### Targeting a given ionisation energy within films with (10-10) faces

The search covers 8 films with (10-10) faces, looking for an ionisation energy of 5.19 eV with a tolerance of 0.04 eV. Each candidate is calculated separately with rSCAN in GPAW 26.7.0. The crystal structures had been relaxed beforehand with PBEsol. The table below lists the band gap of every candidate, taken from earlier calculations.

```
candidate         crystal structure                    film  band gap (eV)
AlP(10-10)                 wurtzite                  16.7 Å            2.1
GaInCu2O4(10-10)              P-3m1                  13.6 Å            0.6
LiGaS2(10-10)                 P-3m1                  18.3 Å            1.7
GaAs(10-10)                wurtzite                  13.8 Å            1.2
GaP(10-10)                        –  10 Å, P at the surface            1.7
Ge(10-10)                  P6_3/mmc        10.4 Å, H-capped            0.9
BP(10-10)                  wurtzite                  13.8 Å            0.6
Sc2GaInO6(10-10)              P-3m1                  11.7 Å            2.5
```

Earlier results show a trend among films with (10-10) faces: the band gap and the ionisation energy mostly rise together, so a larger band gap points to a higher ionisation energy. The candidates are chosen accordingly. The search opens with Sc2GaInO6(10-10), at 5.67 eV. The next candidate, AlP(10-10), has a smaller band gap of 2.1 eV, chosen because the last result was too high. Its result is 6.01 eV. Against the rule of thumb, the value for AlP(10-10) is further from the target than before. The band gap is therefore not all that counts, and further candidates follow. A value that is too high calls for a smaller band gap, so GaAs(10-10), whose band gap is 1.2 eV, is calculated next, giving 5.19 eV. This is the crystal sought, and the search ends.